# Finding the thickness of a film with (11-20) faces that gives LiAlO2 (R-3m) a chosen electron affinity

This search concerns LiAlO2 (R-3m). We want its electron affinity to come to 2.40 eV, within 0.02 eV, by choosing the thickness of a film with (11-20) faces. Each setting is calculated with PBEsol in VASP 6.6.1. The crystal structures were relaxed beforehand with PBE. Settings in between cannot be run. The allowed settings are 4.2, 5.7, 7.1 and 8.5 Å.

A first run at 7.1 Å gives 2.47 eV. The value is too high. To find the direction, we try 5.7 Å. This gives 2.54 eV. The last change made things worse. The next setting is 8.5 Å, on the opposite side. It yields 2.40 eV. The result agrees with 2.40 eV within the tolerance. The search ends after three runs.